Here we ask which of 10 crystals of space group P-3m1 comes within 0.100 g/cm³ of a density of 3.436 g/cm³. Calculations with PET-MAD-S 1.6 in UPET are run for one candidate after another.

For every candidate, the mean atomic mass is known in advance and listed below.

\begin{tabular}{lr}
\hline
candidate & mean atomic mass (u) \\
\hline
ZrTi & 69.5 \\
K2PtC2 & 59.5 \\
Cs2PtF6 & 63.9 \\
TiNb & 70.4 \\
LaScF6 & 37.2 \\
Ca3P2 & 36.4 \\
Al2BN3 & 17.8 \\
GeSn2Te2Se & 107.4 \\
GaIn2H9 & 25.7 \\
CaBe2As2 & 41.6 \\
\hline
\end{tabular}

Earlier results show that, for crystals of space group P-3m1, the density is mostly higher where the mean atomic mass is higher. This is the rule we use to pick candidates. The search opens with LaScF6, whose calculated density is 4.162 g/cm³. That is too high, so next we take a crystal with a lower mean atomic mass: GaIn2H9, whose mean atomic mass is 25.7 u. It gives 3.374 g/cm³. That makes this crystal the one we wanted, and the search is done.